This section looks for a crystal among 12 crystals that contain aluminium whose volume per atom is 19.8 Å³, within 0.6 Å³. Candidates are calculated one after another with PET-OMAD-S+D3(BJ) in UPET 0.3.1. Known values of mean atomic mass for all candidates are listed here.

```
candidate         mean atomic mass (u)
GaAlN2 (R3m)                        31
AlGa5N6 (P3m1)                      38
AlGaAsP (R3m)                       51
InAlSb2 (Pmn2_1)                    96
YSc2Al2N5 (Cm)                      30
AlBN2 (P-4m2)                       16
Al2SbAs (P-4m2)                     63
Al5GaAs2P4 (Cm)                     40
YSc2AlN4 (Cm)                       33
Sc4AlInN6 (C2/m)                    34
AlGaInP3 (P1)                       51
AlGa4P5 (R3m)                       46
```

For crystals that contain aluminium, earlier results suggest that the volume per atom is mostly larger where the mean atomic mass is higher. Candidates are chosen with this in mind. Starting with AlGa5N6, the calculation gives 11.0 Å³. That is too low, so a crystal with a higher mean atomic mass comes next: Al2SbAs, with 63 u. It gives 25.1 Å³. That is too high, so a crystal with a lower mean atomic mass comes next: AlGa4P5, with 46 u. It gives 19.6 Å³. With this result, the search has found its crystal.